Finding a crystal with a set density of states near the Fermi level among crystals of three elements

Search over 13 crystals of three elements for a density of states near the Fermi level of 0.923 states/eV per atom, to within 0.030 states/eV per atom. Calculations: PW91 in SIESTA 5.4.2, one crystal at a time. These calculations use geometries relaxed earlier with LDA.

Known mean atomic mass for all candidates:

| candidate | structure | mean atomic mass (u) |
|---|---|---|
| FeCoNi | Imm2 | 57.8 |
| CoCuAg | I4mm | 76.8 |
| Al3InC3 | P-6m2 | 33.1 |
| TaNb3N4 | P3m1 | 64.5 |
| Al3SbN4 | P-43m | 32.3 |
| Pt3IrMo4 | Pmm2 | 145.2 |
| TiSiGe | Fdd2 | 49.5 |
| Cu3PdAs2 | P-4m2 | 74.5 |
| Si2Ge3C | Imm2 | 47.7 |
| CaMnO3 | cubic perovskite | 28.6 |
| TiNbCu4 | F-43m | 65.8 |
| Al3AsN4 | P-43m | 26.5 |
| Co2NiGe2 | P3m1 | 64.4 |

Guide for the search: among crystals of three elements, the mean atomic mass and the density of states near the Fermi level have mostly risen together in earlier results, a higher mean atomic mass going with a higher density of states near the Fermi level. The first crystal calculated is CaMnO3, giving 0.176 states/eV per atom. Result below target. Next candidate CoCuAg, whose mean atomic mass of 76.8 u is higher. It gives 0.936 states/eV per atom. Match found: this is the crystal that was looked for. Search closed.